## Which of the crystals that contain gallium has the wanted band gap

Calculations with vdW-DF-cx in Quantum ESPRESSO 7.5, done one candidate at a time, were used to find which of 13 crystals that contain gallium has a band gap of 1.463 eV, within 0.090 eV. Before these calculations, all crystal structures were relaxed with r2SCAN. The mean atomic mass of each candidate is already known:

| candidate | structure | mean atomic mass (u) |
|---|---|---|
| Al3Ga3SbAs3P2 | Cm | 58.2 |
| Y2GaIn3N6 | Cm | 56.3 |
| AlGaRh2 | Heusler | 75.6 |
| GaAgO2 | R-3m | 52.4 |
| NaGaSnS4 | I-4 | 48.5 |
| GaAgSnS4 | I-4 | 60.6 |
| GaAuSnS4 | I-4 | 73.4 |
| LiGaSnS4 | I-4 | 46.2 |
| GaRh | CsCl type | 86.3 |
| GaIn2As3 | P3m1 | 87.4 |
| Ga2CuAuSe4 | I-4 | 89.5 |
| Al2GaAs3 | P3m1 | 58.1 |
| Sc4AlGaIn2N8 | Fmm2 | 38.6 |

Among crystals that contain gallium, a higher mean atomic mass has mostly gone with a smaller band gap in earlier results, so the search uses that.

1. LiGaSnS4 first: 2.241 eV.
2. Too high. Moving to a higher mean atomic mass, I ran GaAgSnS4 (mean atomic mass 60.6 u) and got 1.407 eV.

This crystal meets the target within the tolerance. Total: two runs.